Finding a crystal with a set density among crystals of space group C2/m

To find which of 10 crystals of space group C2/m reaches a density of 6.1 g/cm³ within 0.2 g/cm³, we ran PBE calculations in the unnamed plane-wave code, one candidate at a time.

The candidates and their already known mean atomic masses were as follows.

| candidate | mean atomic mass (u) |
|---|---|
| Si2F3 | 22.6 |
| CaB6 | 15.0 |
| TiAsS3 | 43.8 |
| Hf2B2O | 78.9 |
| Nb | 92.9 |
| Te | 127.6 |
| Bi2Se3 | 131.0 |
| Mn | 54.9 |
| Ga | 69.7 |
| GaAuC2N2 | 53.1 |

Earlier results had shown that, for crystals of space group C2/m, the mean atomic mass and density mostly rise together, a higher mean atomic mass going with a higher density. This informed the choice.

First calculated was TiAsS3, with a density of 3.0 g/cm³. The result fell short of the target, so we went to Nb, whose mean atomic mass of 92.9 u is higher. It gave 8.5 g/cm³. The last two results, on a straight line, pointed to a mean atomic mass of about 71.5 u. Among those left, Ga (69.7 u) was nearest. Its result was 6.0 g/cm³. It was within the tolerance, so this crystal was the one sought and the search stopped.